Tuning the strain normal to the plane of MgZn3S4 (P3m1) by biaxial strain in the (0001) plane

For MgZn3S4 (P3m1), the strain normal to the plane depends on the biaxial strain in the (0001) plane. Using r2SCAN+D3(BJ) in the unnamed plane-wave code, we search for the biaxial strain in the (0001) plane that gives -0.547 %, within 0.100 %. Consider only -1.5, -0.75, +0.75 and +1.5 %, since runs at any other setting are not possible here.

We begin at -0.75 % and obtain 0.496 %. With the value too high, the next setting is chosen on the side indicated by the fact that a crystal that is stretched in a plane usually gets thinner across it. This is +1.5 %, and the result is -0.974 %. The line through the two most recent results meets the target at roughly +0.85 %. Rounded to an available setting, this is +0.75 %, giving -0.490 %. The result is within the tolerance of the target value, so no further run is needed. The search took three runs.

The complete sequence of runs is summarized below.

| strain (%) | normal strain (%) |
|---|---|
| -0.75 | 0.496 |
| 1.5 | -0.974 |
| 0.75 | -0.490 |